Which of the 9 crystals that contain tantalum has a mean nearest-neighbour distance within 0.02 Å of 2.22 Å? I calculated the candidates in turn with r2SCAN, using the unnamed plane-wave code. Below, the candidates are listed with their mean atomic mass, known in advance.

\begin{tabular}{lrr}
\hline
candidate & structure & mean atomic mass (u) \\
\hline
TaAl6Cu & P4/mmm & 50.80 \\
TiTa & R-3m & 114.41 \\
HfTiTaN3 & P-3m1 & 74.89 \\
ZrHfTaN3 & P3m1 & 82.11 \\
ScTaO4 & P-4m2 & 48.32 \\
TaVMoC3 & P3m1 & 60.65 \\
KLiTa2O6 & Fm-3m & 50.39 \\
TaNbMo2 & Cmm2 & 116.44 \\
HfTaN2 & Amm2 & 96.86 \\
\hline
\end{tabular}

Earlier results for crystals that contain tantalum show that those with a higher mean atomic mass mostly also have a larger mean nearest-neighbour distance, and this is used to guide the choice of candidates.

The first candidate is KLiTa2O6, with a calculated mean nearest-neighbour distance of 2.14 Å. Since the result is below the target, I chose a crystal with a higher mean atomic mass, namely TaVMoC3 (60.65 u), which gave 2.15 Å. That is too low, so the next candidate should have a higher mean atomic mass: HfTiTaN3, at 74.89 u. It gave 2.18 Å. Draw a straight line through the last two points. It reaches the target at a mean atomic mass of roughly 93.88 u. HfTaN2, at 96.86 u, is the closest match left. It gives 2.21 Å. With this result, the crystal sought has been found, after four runs.